Task: find which of 13 crystals that contain sulfur has a minimum direct gap of 1.7 eV, within 0.1 eV. The minimum direct gap is calculated for one candidate at a time with LDA in Quantum ESPRESSO. Structure relaxation was done separately, with PBEsol. The mean atomic mass of each candidate is already known:

| candidate | mean atomic mass (u) |
|---|---|
| B2CS (R3m) | 16 |
| Zn4Te3S (Pmm2) | 85 |
| NaIn2AgS4 (C2/m) | 61 |
| Zn3SeS2 (P6_3mc) | 57 |
| MgZn6HgS8 (P3m1) | 55 |
| Na2CdSiS4 (I-42m) | 39 |
| Mg4Se3S (Pm) | 46 |
| Sn4Se3S5 (Cm) | 73 |
| LiNbS2 (P6_3/mmc) | 41 |
| CsCSN (Pbcm) | 48 |
| RbAg2PS4 (I-42m) | 58 |
| Na3AsS3 (R3c) | 34 |
| ZnCd5SeS5 (P2) | 72 |

Among crystals that contain sulfur, earlier results show that a higher mean atomic mass mostly goes with a smaller minimum direct gap. This guides the choice of candidates.

The search starts with MgZn6HgS8, whose minimum direct gap comes out as 1.0 eV. This is too low, so the next candidate has a lower mean atomic mass: LiNbS2, with 41 u. It gives 1.6 eV. This crystal is the match, found after two runs.